Target elastic constant C11 among crystals that contain carbon

Among 11 crystals that contain carbon, the workflow seeks one with an elastic constant C11 within 8.0 GPa of 149.0 GPa, calculating the elastic constant C11 with PET-OMAD-S in UPET 0.3.1 for one candidate at a time.

The table lists the volume per atom for each candidate, taken from earlier calculations.

| candidate | volume per atom (Å³) |
|---|---|
| ZrWC (P3m1) | 14.053 |
| HfSiC2 (R3m) | 13.043 |
| ZrNbWC3 (P3m1) | 11.220 |
| HfMoC2 (P-3m1) | 11.512 |
| VWAsC (R3m) | 12.536 |
| YB2C2 (P4/mbm) | 9.958 |
| Si5Ge4Sn3C4 (P3m1) | 17.445 |
| TiTa2NbC4 (R3m) | 10.713 |
| TaSi2C3 (I-4m2) | 11.596 |
| HfTi2C3 (I4/mmm) | 10.796 |
| Ge5C7 (P3m1) | 11.255 |

Among crystals that contain carbon, earlier results show that a larger volume per atom mostly goes with a lower elastic constant C11. This guides the choice of candidates. The first candidate is HfSiC2, with an elastic constant C11 of 285.1 GPa. Too high. A candidate with a larger volume per atom is next, ZrWC (14.053 Å³), which gives 372.0 GPa. For ZrWC, the result moved the wrong way despite its volume per atom, so the rule of thumb is not exact. The search goes on. Since the value is too high, the next candidate is Si5Ge4Sn3C4, whose volume per atom is larger (17.445 Å³). Result: 145.7 GPa. Si5Ge4Sn3C4 gives 145.7 GPa, which meets the target of 149.0 GPa. The search took three runs.